Screening crystals of space group Immm for a chosen transverse speed of sound

The task is to find which of 11 crystals of space group Immm has a transverse speed of sound of 3.48 km/s, within 0.10 km/s. The transverse speed of sound is calculated for one candidate at a time, with MACE-MPA-0 in MACE. The following table gives the volume per atom of each candidate. The values come from earlier calculations.

| candidate | volume per atom (Å³) |
|---|---|
| K2TiO3 | 14.0 |
| GaIn2N3 | 11.9 |
| Mg4ZnO5 | 9.7 |
| Li2TiO3 | 8.9 |
| Mg3Ag | 20.4 |
| CoPt2Si6 | 15.2 |
| Ca2Mg2CdO5 | 12.2 |
| Na2TiO3 | 11.0 |
| Ti4VCN4 | 9.4 |
| Hf3Ti2C5 | 11.7 |
| Ca2MgS3 | 21.5 |

Within crystals of space group Immm, the transverse speed of sound is mostly lower where the volume per atom is larger. This rule from earlier results directs the search.

1. A first calculation for Mg4ZnO5 yields a transverse speed of sound of 4.91 km/s.
2. The value is above the target. The next candidate should have a larger volume per atom. CoPt2Si6 has 15.2 Å³, and it gives 1.99 km/s.
3. A linear estimate from the last two results gives a volume per atom of about 12.4 Å³. The closest remaining candidate is Ca2Mg2CdO5, with 12.2 Å³. Its result is 4.23 km/s.
4. A linear estimate gives about 13.2 Å³ for the volume per atom. Among the remaining crystals, K2TiO3 at 14.0 Å³ is nearest. It gives 3.57 km/s.

This value is close enough to the target. No further crystal is checked.